What we want is the biaxial strain in the (100) plane at which In5As4P (Imm2) has a density of 5.069 g/cm³, give or take 0.008 g/cm³. To find it, we run PET-OMat-S calculations in UPET. Here the choice is fixed in advance: a run is possible at 0, +0.75, +1.5 and +2.25 % and at no other setting.

We start at 0 % and get 5.182 g/cm³.

Here is the reasoning. The value is too high, and stretching a crystal usually lowers its density. Following that, we pick +0.75 % and get 5.128 g/cm³.

A straight line through the last two runs hits the target at about +1.57 %. The nearest available setting is +1.5 %, and there we get 5.074 g/cm³.

So we are within the tolerance of the target and can stop here.

Here are all the runs from above, listed in the order they were done.

```
strain (%),density (g/cm³)
0,5.182
0.75,5.128
1.5,5.074
```